Among 13 crystals that contain oxygen, the crystal with a minimum direct gap of 3.9 eV, within 0.1 eV, was searched for by calculating candidates individually with HSEsol in the unnamed code. The crystal structures used in these calculations had previously been relaxed with PBEsol.

The mean atomic mass, which is already known for every candidate, is listed below.

| candidate | mean atomic mass (u) |
|---|---|
| TaAlO4 (Cmc2_1) | 45.32 |
| BaCaSn2O6 (P4/mmm) | 51.08 |
| GaBO3 (R-3c) | 25.71 |
| BaTi2PbO6 (P4/mmm) | 53.63 |
| Li2CrO4 (Cmcm) | 18.55 |
| MgHgO2 (P3m1) | 64.22 |
| BaTiO3 (Amm2) | 46.64 |
| La2Ti2O7 (Cmc2_1) | 44.14 |
| Ba3Sc2O6 (I4/mmm) | 54.35 |
| BaTiO3 (cubic perovskite) | 46.64 |
| La2ScAlO6 (P4/mmm) | 44.58 |
| Ba2LaNbO6 (C2/m) | 60.25 |
| NbAlO4 (Pnc2) | 30.65 |

Earlier data for crystals that contain oxygen suggest that the mean atomic mass and the minimum direct gap vary in opposite directions: where the mean atomic mass is higher, the minimum direct gap is mostly smaller. The choice of candidates followed this pattern. BaCaSn2O6 was calculated first, with a minimum direct gap of 3.6 eV. To raise the value, a candidate with a lower mean atomic mass was selected. BaTiO3 (Amm2), with 46.64 u, gave 3.9 eV. As the value lies within the tolerance, this is the crystal sought, found after two runs.